**Screening crystals that contain zinc for a desired volume per atom**

The aim is to find, among 10 crystals that contain zinc, one with a volume per atom of 13.582 Å³ within 0.500 Å³. Candidates are calculated one at a time with PET-OMAD-S in UPET 0.3.1.

The table below gives the known mean atomic mass of every candidate.

\begin{tabular}{lrr}
\hline
candidate & structure & mean atomic mass (u) \\
\hline
TiZnO3 & R-3 & 32.2 \\
Mg2ZnSi3N6 & P31m & 23.5 \\
Mg7Zn & P-6m2 & 29.4 \\
Zn3SbN & Pm-3m & 66.4 \\
MgZnCu2 & Heusler & 54.2 \\
La2ZnPtGe2 & P-6m2 & 113.9 \\
Hf2Zn3Rh3 & P4mm & 107.7 \\
MgZn2CdTe4 & P3m1 & 97.2 \\
ZnCd6S7 & Cm & 68.9 \\
Zn4TeSe2S & Cm & 72.4 \\
\hline
\end{tabular}

Among crystals that contain zinc, a higher mean atomic mass has in earlier results mostly gone with a larger volume per atom. The search makes use of this.

First, TiZnO3 is calculated, giving 10.233 Å³. Since the result is too low, Zn3SbN is chosen next for its higher mean atomic mass of 66.4 u. The result is 14.993 Å³. A linear estimate places the target at a mean atomic mass of about 56.3 u. Among the remaining candidates, MgZnCu2 is nearest with 54.2 u, and its result is 13.430 Å³. With the target at 13.582 Å³, this result is close enough, and the search concludes with this crystal.